Screening crystals of space group R3 for a given formation energy

Among 10 crystals of space group R3, one is sought whose formation energy equals -2.2554 eV/atom within 0.0800 eV/atom. Each candidate is calculated in turn with PBEsol in VASP.

The table below lists the mean nearest-neighbour distance of each candidate, taken from earlier calculations.

| candidate | mean nearest-neighbour distance (Å) |
|---|---|
| Co6PdPtSi8 | 2.3364 |
| TiMn2SnO6 | 1.9912 |
| Zr3GaMo3Sn | 2.6469 |
| MgZn5Se6 | 2.4518 |
| Al2Ga3InN6 | 1.9295 |
| Hg3SeS2 | 2.5654 |
| HfTiFeNiO6 | 1.9640 |
| Ga5InP6 | 2.3666 |
| Hf3Nb3SnSb | 2.7613 |
| Ti3WPb3O12 | 1.8953 |

Earlier results for crystals of space group R3 indicate that the mean nearest-neighbour distance and the formation energy mostly rise together. Candidates with a larger mean nearest-neighbour distance are therefore expected to have a higher formation energy. Starting with Zr3GaMo3Sn, the search obtains a formation energy of -0.1724 eV/atom. Because the last result is too high, the search moves to a crystal with a smaller mean nearest-neighbour distance, namely Ti3WPb3O12 (1.8953 Å). The result is -2.2647 eV/atom. That result is within the tolerance, so this is the crystal that was sought.